### Choosing from crystals of three elements on the basis of mean nearest-neighbour distance

Candidates are drawn from 11 crystals of three elements, and for each in turn the mean nearest-neighbour distance is calculated with PBE in Quantum ESPRESSO. The aim is a value of 2.7221 Å, within 0.0300 Å. Each candidate's mean atomic mass, known beforehand, is given in the table below.

| candidate | structure | mean atomic mass (u) |
|---|---|---|
| GaIn2P3 | Cmc2_1 | 65 |
| Hf2InS3 | P-3m1 | 95 |
| B3SbP2 | P3m1 | 36 |
| MnFePd6 | Fm-3m | 94 |
| Ag2SiF6 | Fm-3m | 40 |
| YSc4N5 | C2/m | 34 |
| Y2Be3As4 | P-6m2 | 56 |
| YAgSn | P6_3mc | 105 |
| Mg5Te2S3 | R3m | 47 |
| Nb6ZnSn | Pm-3 | 93 |
| Al2SiO5 | P-1 | 20 |

Earlier results for crystals of three elements show that those with a higher mean atomic mass mostly have a larger mean nearest-neighbour distance. This guides the choice of candidate. For Mg5Te2S3, the first candidate, the mean nearest-neighbour distance comes out at 2.5326 Å. With the result below the target, GaIn2P3 follows, having a mean atomic mass of 65 u, which is higher. Its result is 2.4481 Å. Against expectation, the result for GaIn2P3 is further off, and the mean atomic mass alone cannot be relied upon. With the result below the target, Nb6ZnSn follows, having a mean atomic mass of 93 u, which is higher. Its result is 2.6729 Å. Linear estimation from the last two results points to a mean atomic mass near 99 u. Hf2InS3, whose mean atomic mass is 95 u, is the closest left, and it gives 2.7228 Å. The result falls within the tolerance of the target, so this is the crystal being sought.